Calculations with PBE+D3(BJ) in Quantum ESPRESSO 7.5 are used to track down the biaxial strain in the (0001) plane at which the density of GaInS2 (P-3m1) comes to 4.44 g/cm³, allowing a margin of 0.01 g/cm³. Because runs can only be performed at -1.5, -0.75, 0, +0.75 and +1.5 %, the question comes down to choosing among these settings.

Starting at 0 %, the calculation returns 4.34 g/cm³. It is known that stretching a crystal usually lowers its density. Since the value found so far is too low, the search shifts accordingly to −0.75 %, where the result is 4.39 g/cm³. A straight line through the last two runs reaches the target at about −1.50 %. The nearest available setting is −1.5 %, which gives 4.44 g/cm³. The result of 4.44 g/cm³ at −1.5 % lies within the tolerance, so the search stops here.

The table below lists every run described above, in the order in which it was carried out.

```
strain (%)	density (g/cm³)
0	4.34
-0.75	4.39
-1.5	4.44
```